We want to find, among 12 crystals that contain indium, one with an elastic constant C13 of 80 GPa, give or take 2 GPa. I calculate the elastic constant C13 with MACE-MPA-0 in MACE for one candidate after the other. For reference, these are the mean nearest-neighbour distances of the candidates, known from earlier calculations:

| candidate | structure | mean nearest-neighbour distance (Å) |
|---|---|---|
| Al2Ga3InN6 | P3m1 | 1.95 |
| ZnIn2SiO6 | P-6m2 | 1.92 |
| Y2GaInS6 | P-6m2 | 2.54 |
| AlInCu2O4 | P3m1 | 1.98 |
| InNiCu | I4mm | 2.62 |
| Al2GaInO6 | P-6m2 | 1.99 |
| In5Sb3AsP | R3m | 2.72 |
| Mn6InGeC2 | P4/mmm | 2.11 |
| GaIn6Sb7 | R3 | 2.80 |
| Al3In2Sb2As3 | R3m | 2.57 |
| InNi4Ag | P-6m2 | 2.50 |
| GaIn2Sb3 | P3m1 | 2.78 |

The choice was guided by earlier results for crystals that contain indium, where those with a larger mean nearest-neighbour distance mostly had a lower elastic constant C13. The first candidate was In5Sb3AsP, with an elastic constant C13 of 27 GPa. Since the result is below the target, I moved to a smaller mean nearest-neighbour distance and took Al2GaInO6 (1.99 Å), which gave 81 GPa. That matches the target of 80 GPa within the tolerance, so this is the crystal I was looking for. It took two runs to find it.